Using PBE in SIESTA, I vary the strain along [100] under uniaxial stress until the uniaxial stress of AgW2 (Fmmm) is 1.42 GPa to within 0.30 GPa. Runs are possible at -1.5, -0.75, +0.75 and +1.5 % and at no other setting.

I started at +1.5 % and got 2.77 GPa. The current value is too high, and more stretching needs more tensile stress. That points me to +0.75 %, which came out at 1.48 GPa. Good enough: the result is within tolerance, and I made two runs in total.